### Searching crystals that contain cadmium for a wanted minimum direct gap

We search 8 crystals that contain cadmium for a minimum direct gap of 1.551 eV, allowing 0.090 eV either way. One candidate at a time, the minimum direct gap is calculated with HSE06 in VASP. Before these calculations, all structures were relaxed with PBEsol. For every candidate, the mean atomic mass is known in advance and listed below.

```
candidate          mean atomic mass (u)
Cd2GeO4 (I-42d)                      52
Cd2PbTe3 (P3m1)                     136
SrCdF4 (P4/mmm)                      46
ZrCdAu6Se6 (R3)                     133
Sc2AlGaCd2O8 (Pm)                    39
Cd4PbTe4Se (R3m)                    125
ZnCd5Se3S3 (P3m1)                    80
Zn2CdS3 (P3m1)                       57
```

Among crystals that contain cadmium, a higher mean atomic mass usually goes with a smaller minimum direct gap, according to earlier results. This helps us decide which candidate to try next.

Starting with ZrCdAu6Se6, we find a minimum direct gap of 1.368 eV. That is too low, so next we take a crystal with a lower mean atomic mass: Cd4PbTe4Se, whose mean atomic mass is 125 u. It gives 1.418 eV. The result is below the target. We therefore move to a lower mean atomic mass and try ZnCd5Se3S3 (80 u), which gives 1.681 eV. At this point the search has run out of candidates. Based on what we have computed and on the rule we followed, a crystal with a mean atomic mass between 80 u and 125 u is what we need, yet no untried candidate has one. Of everything computed in three runs, ZnCd5Se3S3 came closest with 1.681 eV.